Which of the crystals that contain zirconium has the wanted volume per atom

Here is how I searched 11 crystals that contain zirconium for a volume per atom of 10.92 Å³, within 0.30 Å³. The runs used PBEsol in VASP, one candidate at a time. The mean atomic mass is already known for every candidate. Here it is:

| candidate | structure | mean atomic mass (u) |
|---|---|---|
| LiZr2AlO6 | Pmm2 | 31.2 |
| Zr3Hf5C2N6 | Pm | 79.6 |
| Zr2TaMoB8 | Pmmm | 45.5 |
| ZrTiPdSi3 | Amm2 | 55.0 |
| Zr2Si | I4/mcm | 70.2 |
| ZrHf2NbO8 | I-42m | 55.8 |
| Zr3Nb2Al3 | P6_3/mcm | 67.6 |
| Zr2Ta3NbSn2 | Pm | 132.0 |
| Zr2NiAg | P4/mmm | 87.3 |
| ZrHfTiGeO8 | I-4 | 43.2 |
| ZrP | rock salt | 61.1 |

Earlier results help here. For crystals that contain zirconium, those with a higher mean atomic mass mostly show a larger volume per atom. So the mean atomic mass guides the search. Zr3Nb2Al3 came first, with a result of 18.77 Å³. That is too high, so I picked a crystal with a lower mean atomic mass: ZrHfTiGeO8, at 43.2 u. It gave 10.42 Å³. The last two results, on a straight line, call for a mean atomic mass near 44.7 u. Among the remaining crystals, Zr2TaMoB8 is closest with 45.5 u. Its result was 9.42 Å³. The rule of thumb failed for Zr2TaMoB8. Its result moved away from the target, so mean atomic mass doesn't decide everything. The search went on. We are below the target and move to a higher mean atomic mass: ZrHf2NbO8, at 55.8 u, yields 10.80 Å³. This one fits, so I stopped here.